Among 10 crystals that contain boron, one with an effective electron mass of 0.33 mₑ, within 0.03 mₑ, was sought. Candidates were calculated one after another with r2SCAN, using VASP 6.6.1. All crystals were taken in structures that had already been relaxed with PBE. Values of minimum direct gap from earlier calculations were available for all candidates and are given below.

```
candidate        minimum direct gap (eV)
YAl4BN6 (P3m1)                       3.1
InB3N4 (P-6m2)                       0.4
AlBSbAs (R3m)                        1.3
Al2Ga2BP5 (R3m)                      1.0
AlInBN3 (P3m1)                       0.4
YGaBN3 (P3m1)                        1.5
Ga2B3PN4 (Imm2)                      1.3
ScGaBN3 (P3m1)                       2.6
GaInBN3 (P3m1)                       1.0
AlBN2 (P-4m2)                        3.6
```

The choice of candidates followed earlier results for crystals that contain boron, in which a larger minimum direct gap mostly came with a larger effective electron mass.

1. First, AlInBN3 was taken, giving an effective electron mass of 0.28 mₑ.
2. To raise the value, GaInBN3 was calculated next, its minimum direct gap being 1.0 eV and thus larger. The result was 0.18 mₑ.
3. The value for GaInBN3 ran against the rule of thumb. The minimum direct gap was therefore not the only factor. Since the value fell short of the target, the next candidate was AlBSbAs, with a larger minimum direct gap of 1.3 eV. Its result was 0.33 mₑ.

As this crystal met the target of 0.33 mₑ, it was taken as the result of the search.